Screening molybdenum-doped crystals by gap between filled and empty levels

Which of 9 molybdenum-doped crystals has a gap between filled and empty levels of 1.89 eV, within 0.03 eV? This is found by calculations with GFN1-xTB in tblite, one candidate at a time. Earlier calculations give the following values of distance to the site's neighbours for the candidates.

| candidate | crystal structure | defect | mean distance to neighbours (Å) |
|---|---|---|---|
| W4Se7S | P3m1 | Mo-doped, cell of 36 atoms | 2.5010 |
| W4Se3S5 | P3m1 | Mo-doped, cell of 36 atoms | 2.4902 |
| WS2 | P6_3/mmc | Mo-doped, +2.4% biaxial strain in the (0001) plane, cell of 24 atoms | 2.4479 |
| WSeS | P3m1 | Mo-doped, cell of 36 atoms | 2.4507 |
| WSe2 | – | Mo-doped, sheet, cell of 36 atoms | 2.5517 |
| WS3 | ReO3 type | Mo-doped, cell of 32 atoms | 2.3313 |
| W3SeS5 | Cm | Mo-doped, cell of 27 atoms | 2.4619 |
| W4Se5S3 | P3m1 | Mo-doped, cell of 36 atoms | 2.5372 |
| W4TeS7 | P3m1 | Mo-doped, cell of 36 atoms | 2.4401 |

Among molybdenum-doped crystals, a larger distance to the site's neighbours has mostly been found together with a larger gap between filled and empty levels. The choice of candidates is guided by this.

For Mo-doped WS2, taken first, a gap between filled and empty levels of 1.48 eV is found. The value is too low. The next candidate, Mo-doped W4Se7S, has a larger distance to the site's neighbours (2.5010 Å). For it, 0.88 eV is obtained. Against the rule of thumb, Mo-doped W4Se7S led away from the target. Clearly, the distance to the site's neighbours does not decide everything. Further candidates are tried. A candidate with a larger distance to the site's neighbours was needed because the result was too low. Mo-doped WSe2, with 2.5517 Å, gave 1.90 eV. With this crystal, the search is complete after three runs.